**A crystal with a prescribed density from among crystals of two elements**

Among 13 crystals of two elements, I looked for one with a density of 5.6 g/cm³ within 0.4 g/cm³, calculating the density with PBE in the unnamed plane-wave code for one candidate at a time. I list below the mean atomic mass of each candidate, which is known in advance.

```
candidate  structure  mean atomic mass (u)
BeH2            R-3m                     4
AgSi2         P4/mmm                    55
Al2P3         P4/mmm                    29
SnTe       NiAs type                   123
TiIn2         P4/mmm                    93
Nb2Br       I4_1/amd                    89
Ta3F2           R-3c                   116
SrCo2         P6/mmm                    68
Li7Sb          Fm-3m                    21
GaN          WC type                    42
Zn2O3          Fd-3m                    36
Ta3Si2         P-3m1                   120
Zr4Ag           Immm                    95
```

Within crystals of two elements, earlier calculations show that the density mostly rises together with the mean atomic mass, such that a higher mean atomic mass means a higher density. The search followed this trend.

The search opened with BeH2, which yielded 0.5 g/cm³. That is too low. Moving to a higher mean atomic mass, I calculated SrCo2, whose mean atomic mass is 68 u, and found 5.5 g/cm³. This crystal is therefore the one I was looking for.